We search for the pressure that brings the maximum zone-centre phonon frequency without LO shift of ZnHgS2 (P3m1) to 308.9 cm⁻¹, within 1.0 cm⁻¹, using MACE-MPA-0 calculations in MACE. Results can be obtained for 0, 1, 2 and 3 GPa, but not for intermediate or other settings.

At 0 GPa, the first run yields 300.9 cm⁻¹. With the value of the first run too low at the extreme setting, the search can proceed in one direction only. It continues with 1 GPa, giving 309.2 cm⁻¹. This is within tolerance of the target, 308.9 cm⁻¹, and the search ends after two runs. An interpolation between runs gives about 0.96 GPa for exactly 308.9 cm⁻¹.